Determination of the biaxial strain in the (0001) plane at which MgZn3S4 (P3m1) reaches a specified strain normal to the plane

The aim is to determine the biaxial strain in the (0001) plane for which MgZn3S4 (P3m1) attains a strain normal to the plane of -0.94 %, within a tolerance of 0.10 %. The calculations are carried out in the unnamed code with PBEsol. Calculations are available only at the following settings: -1.5, -0.75, +0.75 and +1.5 %.

At -0.75 %, the initial calculation yields 0.51 %. So far the result is too high. It is known that a crystal that is stretched in a plane usually gets thinner across it. The search therefore moves to +0.75 %, which yields -0.50 %. The straight line defined by the last two runs meets the target at approximately +1.40 %. The next run is therefore made at +1.5 %, the nearest available setting, giving -1.00 %. The result is within the tolerance, so no further run is needed. In total, three runs were made.